Finding the share of As replaced by Sb that gives AlAs (zinc blende) a target lattice parameter a

For AlAs (zinc blende), the lattice parameter a should come to 6.15 Å, within 0.03 Å. Calculations with MACE-MPA-0 in MACE determine the share of As replaced by Sb needed. Calculations are available only at the following settings: 0, 25, 50, 75 and 100 %.

Starting at 75 %, the run gives 6.08 Å. This is too low, and one run does not show which way to go. A second run at 50 % gives 5.95 Å.

A straight line through the last two runs reaches the target at about 88 %. The nearest available setting is 100 %, which gives 6.21 Å. No setting meets the tolerance. The target of 6.15 Å lies between the results for the neighbouring settings 75 % and 100 %, but neither is close enough. The nearer one is 100 %, with 6.21 Å. A straight line between the two results reaches the target at about 88 %.